## A target band gap among crystals of space group Pm that contain selenium

Of 12 crystals of space group Pm that contain selenium, one is sought whose band gap is 0.45 eV, within 0.06 eV. Runs use PBE in CP2K, one candidate after another. Geometries come from an earlier relaxation with PBEsol.

The mean atomic mass of each candidate is already known and is listed below.

| candidate | mean atomic mass (u) |
|---|---|
| MgZn3Se4 | 67 |
| Fe2Se3S | 63 |
| Fe2SeS3 | 48 |
| Pb4TeSeS2 | 137 |
| Mg4Se3S | 46 |
| MgCd2HgSe2S2 | 84 |
| Sc4Te3Se3 | 80 |
| Ta3NbSe10 | 102 |
| Sn2Pb2TeSeS2 | 115 |
| Pt3SnTe2Se3S3 | 108 |
| Rb2Se2SN2O3 | 44 |
| Cd10Te8SeS | 113 |

Earlier results suggest a rule for crystals of space group Pm that contain selenium. Those with a higher mean atomic mass mostly show a smaller band gap, and the next candidate is picked accordingly.

Starting with Fe2SeS3, the result is 0.75 eV. That is too high, so next comes a crystal with a higher mean atomic mass: Fe2Se3S, at 63 u. It gives 0.50 eV. The crystal matches the target of 0.45 eV, so no further crystals need checking.